### Locating the thickness of a film with (001) faces at which AlN (rock salt) attains a required electron affinity

To identify the thickness of a film with (001) faces giving an electron affinity of 1.32 eV (tolerance 0.02 eV) for AlN (rock salt), we performed PBE0@PBE calculations in GPAW at several settings. All calculations used structures that had been relaxed beforehand with PBEsol. Runs are available at 4, 6.1, 8.1 and 10.1 Å and at no other settings.

We began at 8.1 Å, which yields 0.92 eV. Since the first value is below the target and its dependence on the setting is not yet known, a second run at 6.1 Å was made. The result is 1.06 eV.

As the value moved towards the target without reaching it, we went on to 4 Å, where the result is 1.33 eV. This meets the target within the tolerance, and the search is therefore complete.